The question was which of 11 crystals that contain zinc would give a minimum direct gap of 5.1 eV, with a tolerance of 0.1 eV. Candidates were calculated one after the other with mBJ in VASP 6.6.1. Structural relaxation had been carried out earlier with PBEsol, and the relaxed structures were used as given. Before the search, the mean atomic mass of every candidate was already known. The values are listed here.

| candidate | mean atomic mass (u) |
|---|---|
| ZnBe2H6 (C222) | 9.94 |
| MgZnO2 (Pm) | 30.42 |
| MgZn2Se2S (I-4m2) | 57.51 |
| MgZn3Hg2Te6 (Cm) | 115.60 |
| ZnS (zinc blende) | 48.72 |
| MgZnGa4O8 (F-43m) | 35.47 |
| Zn8SeS7 (P3m1) | 51.65 |
| Zn2CdSe2S (I-4m2) | 72.20 |
| Mg2ZnO3 (P-3m1) | 27.00 |
| MgZn4SeS4 (R3m) | 49.30 |
| TiZn2SnO6 (R3) | 39.33 |

For crystals that contain zinc, earlier results had shown that the mean atomic mass and the minimum direct gap mostly moved in opposite directions, with a higher mean atomic mass giving a smaller minimum direct gap. We relied on this when choosing.

1. First, ZnBe2H6 was calculated, giving a minimum direct gap of 7.1 eV.
2. Because the last result was too high, ZnS, with a higher mean atomic mass of 48.72 u, was calculated next and gave 3.8 eV.
3. A linear estimate from the last two results placed the target near a mean atomic mass of 33.44 u. The closest remaining candidate was MgZnGa4O8 (35.47 u), which gave 4.9 eV.
4. From the last two results, a linear estimate pointed to a mean atomic mass of about 33.06 u. Among the remaining candidates, MgZnO2 was closest, with 30.42 u, and its result was 3.5 eV.
5. Against expectation from the rule of thumb, the value for MgZnO2 moved away from the target, so other factors besides mean atomic mass played a part. The search was continued. Because the last result was too low, Mg2ZnO3, with a lower mean atomic mass of 27.00 u, was calculated next and gave 5.1 eV.

This crystal met the requirement, and no further candidates were checked.